The question is at which pressure the density of In2Ag4SnSb (Pmm2) reaches 8.995 g/cm³, within 0.040 g/cm³. Calculations with PBE in VASP answer it. Only the settings 0, 1.5, 3, 4.5 and 6 GPa are available for runs.

Run one is at 0 GPa. It gives 8.242 g/cm³. It is known that pressure raises the density. The value reached so far is too low. The next run therefore uses 1.5 GPa. Its result is 8.453 g/cm³. Drawing a straight line through the last two results gives about 5.4 GPa. The closest setting available is 6 GPa. It yields 9.001 g/cm³. The result matches the target of 8.995 g/cm³ within the tolerance. The search stops after three runs.